The task was to find the biaxial strain in the (0001) plane at which the density of Mg2CdAsP (P3m1) reached 4.068 g/cm³, within 0.008 g/cm³. This was determined with SevenNet-l3i5 calculations in SevenNet. The available runs covered -1.2, 0, +1.2 and +2.4 %, and nothing in between or beyond.

The first run, at 0 %, gave 4.171 g/cm³. The last result was too high. The next setting, +1.2 %, was chosen on the side indicated by the fact that stretching a crystal usually lowers its density. It gave 4.118 g/cm³. A straight line through the last two runs reached the target at about +2.3 %. The nearest available setting was +2.4 %, which gave 4.068 g/cm³. This was within the tolerance, and the search ended after three runs.